The question here is which of 15 crystals that contain magnesium has a formation energy of −1.08 eV/atom to within 0.10 eV/atom. We calculate the formation energy candidate by candidate with r2SCAN, using VASP. We start from the mean nearest-neighbour distance values of the candidates, which earlier calculations have already provided.

```
candidate,structure,mean nearest-neighbour distance (Å)
Mg2Zn2SeS3,P1,2.386
MgCdAg2,Heusler,2.876
MgHg2S3,P3m1,2.509
Mg2SiO4,Pbam,1.862
MgCdPb2O4,Pm,2.083
MgCdSn2O4,Pm,2.074
YbMg2,P6_3/mmc,3.225
MgPbTeSe,P3m1,2.723
Mg3ZnSe2S2,Cmm2,2.430
Mg4AsBr4Cl,P-6,2.578
Mg4IBr7,Cm,2.657
MgCd3S4,Pm,2.497
KMgF3,cubic perovskite,2.150
LaMg2,cubic Laves,3.284
MgZnO2,Pm,1.966
```

Among crystals that contain magnesium, a larger mean nearest-neighbour distance has mostly gone together with a higher formation energy in earlier results. This trend guides which candidate we try next.

The search starts with MgZnO2, which gives −2.28 eV/atom. The value lies below the target, so we move to MgCd3S4, whose larger mean nearest-neighbour distance of 2.497 Å should help. It gives −1.01 eV/atom. We find −1.01 eV/atom for MgCd3S4, which is within tolerance, so the search stops after two runs.